### Finding the biaxial strain in the (0001) plane at which MgZn5Te2S4 (P3m1) reaches a target band gap

I looked for the biaxial strain in the (0001) plane that brings the band gap of MgZn5Te2S4 (P3m1) to 0.461 eV, within 0.010 eV, using PBEsol in SIESTA and trying one setting after another. The settings open to us are 0, +1.5, +3 and +4.5 %, and no other values can be run.

The first setting was +1.5 %, with a result of 0.282 eV. The value was too low. A single run says nothing about the direction, so the second run went to +3 %, where the result was 0.374 eV.

From a linear estimate based on the last two runs, the target should lie near +4.4 %, so I went to the nearest available setting, +4.5 %, and got 0.459 eV. Since this lies within the tolerance, the search was complete after three runs.